The task is to pick, from 10 crystals that contain calcium, a crystal with a band gap of 2.3 eV within 0.1 eV. We calculate the band gap with PBE in CP2K 2026.2, one candidate at a time. The crystal structures had been relaxed beforehand with r2SCAN.

We already know the mean atomic mass of every candidate, as the table below shows.

```
candidate,structure,mean atomic mass (u)
CaPb3,Cu3Au type,165
Ca2NbBiO6,I4/m,48
CaHfAl2O6,P4/mmm,37
Ca2NbBiO6,Amm2,48
CaNi2O4,I4_1/a,32
CaMg3Te8,R-3,94
CaCO3,Pnma,20
Ca2CdGeO5,Pmm2,38
Ca3Zn2CdSe3S3,P31m,58
Sr3CaPb12,Im-3m,174
```

Since earlier results for crystals that contain calcium show that a higher mean atomic mass mostly goes with a smaller band gap, this trend serves as a guide in the search. Starting with Ca2CdGeO5, we obtain 1.9 eV. Since the result is too low, we move to CaCO3, whose mean atomic mass of 20 u is lower. Its result is 4.8 eV. Joining the two most recent results by a straight line, the target should lie at a mean atomic mass of roughly 36 u. We therefore try CaHfAl2O6 (37 u) and obtain 2.3 eV. The result agrees with 2.3 eV within the tolerance, so this is the crystal that was sought.